For TaMn2 (P6_3/mmc), the biaxial strain in the (0001) plane is varied until the calculated density equals 12.914 g/cm³ within 0.020 g/cm³. All runs use PBEsol in VASP. Calculations are available only at the settings -1.6, -0.8, 0, +0.8 and +1.6 %.

A first calculation at +1.6 % gives a value of 12.485 g/cm³. At this stage the value was too low. It is known that stretching a crystal usually lowers its density. The search therefore turned to +0.8 %, and the result was 12.597 g/cm³. A linear estimate from the last two results places the target near −1.46 %. The closest setting that can be used is −1.6 %, and it yields 12.910 g/cm³. The result falls within the tolerance, which ends the search after three runs.